### Tuning the mean nearest-neighbour distance of Ag3AsSe3 (R3c) by biaxial strain in the (0001) plane

Ag3AsSe3 (R3c): which biaxial strain in the (0001) plane gives a mean nearest-neighbour distance of 2.4987 Å, to within 0.0005 Å? Calculations with PET-OMAD-S in UPET should answer this. The available settings are 0, +0.5, +1 and +1.5 %. No runs are possible between or beyond them.

Began at 0 % and got 2.4920 Å. The result is too low, and stretching a crystal usually moves its atoms apart. Moved to +1 % accordingly, which gives 2.4985 Å. That meets the target of 2.4987 Å within tolerance. No further runs needed.